The aim here is to find the biaxial strain in the (0001) plane at which the band gap of AlN (wurtzite) reaches 4.266 eV, to within 0.030 eV. This was done with calculations using RPBE+D3(BJ) in PySCF 2.15.1. All structures had first been relaxed with PBEsol, and these relaxed structures were then used for the calculations. In practice, runs were possible at the following settings and no others: -1, 0, +1 and +2 %.

I started at 0 %, which gives 4.486 eV. Since this is too high and a single run gives no direction, a second run followed at +2 %, giving 4.067 eV. A linear estimate from the last two runs puts the target at roughly +1.1 %, so the next run was at +1 %, the closest setting available. It gives 4.276 eV. This lies close enough to the target of 4.266 eV, and the search was therefore stopped after three runs.